We look for a crystal with a minimum direct gap of 5.7 eV, within 0.2 eV, among 10 films with (111) faces. Each candidate is calculated separately with PBEsol, using Quantum ESPRESSO 7.5.

For each candidate, the mean nearest-neighbour distance has been computed before. The following table lists these values.

| candidate | crystal structure | film | mean nearest-neighbour distance (Å) |
|---|---|---|---|
| Rb2Se(111) | antifluorite | 18.4 Å | 3.437 |
| SrF2(111) | fluorite | 10.0 Å | 2.473 |
| Si3Cl(111) | – | 9 Å, H-capped, Cl at the surface | 2.208 |
| BaCl2(111) | fluorite | 8.4 Å | 3.105 |
| Na2O(111) | – | 13 Å, Na at the surface | 2.394 |
| PbF2(111) | fluorite | 13.6 Å | 2.469 |
| Ag2O(111) | Pn-3m | 10.9 Å | 2.041 |
| CaCl2(111) | fluorite | 7.6 Å | 2.854 |
| CdF2(111) | fluorite | 9.3 Å | 2.335 |
| Li2S(111) | antifluorite | 13.1 Å | 2.428 |

Earlier results for films with (111) faces show that those with a larger mean nearest-neighbour distance mostly have a larger minimum direct gap. This trend guides the choice of the next candidate.

For Na2O(111), the first candidate, the result is 1.7 eV.

The result lies below the target, so the next choice is BaCl2(111), with a larger mean nearest-neighbour distance of 3.105 Å. This gives 5.6 eV.

BaCl2(111) meets the target of 5.7 eV with 5.6 eV, after two runs.